The question addressed here is at which pressure the mean nearest-neighbour distance of NbN (WC type) equals 2.206 Å to within 0.001 Å. Calculations with PBEsol in GPAW are used to answer it. The available runs are restricted to the settings 0, 3, 6, 9 and 12 GPa.

The first run, at 0 GPa, gives 2.212 Å. As the current value is too high and pressure usually brings the atoms closer together, the search moves to 6 GPa. The result there is 2.199 Å.

From the last two runs, a linear estimate puts the target at approximately 2.8 GPa. The next run is therefore at 3 GPa, the nearest setting available, and gives 2.206 Å. The result agrees with the target of 2.206 Å within the tolerance, so no further run is needed.